To find a crystal among 13 crystals of space group Fm-3m with a Young's modulus of 221 GPa to within 8 GPa, sequential SevenNet-l3i5 calculations were carried out in SevenNet 0.13.0.

Earlier calculations had provided the formation energy for every candidate, as summarised in the following table.

| candidate | formation energy (eV/atom) |
|---|---|
| HfTiPb2O6 | −2.42 |
| BaSrTa2O6 | −2.86 |
| LaYAl2O6 | −3.24 |
| FeW3 | 0.16 |
| ZnRePb2O6 | −1.30 |
| K2WCl6 | −1.41 |
| Ba2ZrPbO6 | −2.47 |
| BaSrZr2O6 | −3.21 |
| Ba2HfPbO6 | −2.54 |
| Ba2ScZrO6 | −3.03 |
| Y6Al2N | −0.65 |
| Ca3Ga | −0.15 |
| Ba2TiPbO6 | −2.39 |

Previous results on crystals of space group Fm-3m showed the formation energy and the Young's modulus mostly moving in opposite directions, those with a higher formation energy having a lower Young's modulus. This guided the search.

For Ba2HfPbO6, calculated first, the Young's modulus came out as 186 GPa.

This result was too low, so a crystal with a lower formation energy was taken next: Ba2ScZrO6, with −3.03 eV/atom, gave 166 GPa.

Contrary to the guiding tendency, the result for Ba2ScZrO6 moved away from the target. Factors other than the formation energy evidently played a role, and the search continued. As the result was too low, LaYAl2O6 followed, with a lower formation energy of −3.24 eV/atom. It gave 299 GPa.

The last two results, joined by a straight line, pointed to a formation energy of about −3.12 eV/atom. Among those left, BaSrZr2O6 was closest at −3.21 eV/atom, and it gave 220 GPa.

This crystal was accordingly the one sought, and no further candidates were examined after four runs.